Which of the 15 crystals that contain nitrogen has a formation energy of -0.82 eV/atom, to within 0.04 eV/atom? Calculations with PET-OMAD-S+D3(BJ) in UPET 0.3.1 answer this, taking one candidate at a time.

The volume per atom of each candidate is known from earlier calculations and is listed below.

| candidate | structure | volume per atom (Å³) |
|---|---|---|
| Ga4As2PN | Ama2 | 18.084 |
| MgGeN2 | R3m | 11.720 |
| AlGa3B4Sb4N4 | P-6m2 | 16.009 |
| Mg4SiSn3N8 | P3m1 | 12.851 |
| Hf2GeN4 | P2_1/m | 14.201 |
| Al3As2N | P3m1 | 17.819 |
| Sc2Al3GaN6 | Amm2 | 9.334 |
| Si5PbN8 | Pm | 11.165 |
| Ge3Sn3N8 | P-6 | 13.686 |
| Mg2ZnSi3N6 | Cm | 10.494 |
| Al2In5As6N | Imm2 | 23.787 |
| GaInN2 | P3m1 | 13.180 |
| MgSnN2 | R3m | 13.746 |
| ScGa5N6 | P3m1 | 11.623 |
| Zn2NCl | R3m | 15.679 |

Rule from earlier results, limited to crystals that contain nitrogen: a larger volume per atom mostly goes with a higher formation energy. This rule guides the choice. The first run, on Al3As2N, yields -0.39 eV/atom. The value is above the target, which calls for a smaller volume per atom. MgSnN2, at 13.746 Å³, gives -0.43 eV/atom. Since the value lies above the target, Mg2ZnSi3N6 is chosen for its smaller volume per atom of 10.494 Å³. It yields -0.94 eV/atom. From a straight line through the two latest results, the volume per atom sought is about 11.259 Å³, so Si5PbN8, whose volume per atom of 11.165 Å³ is nearest among those remaining, is calculated next. It gives -0.82 eV/atom. This is the crystal sought. The search is complete after four runs.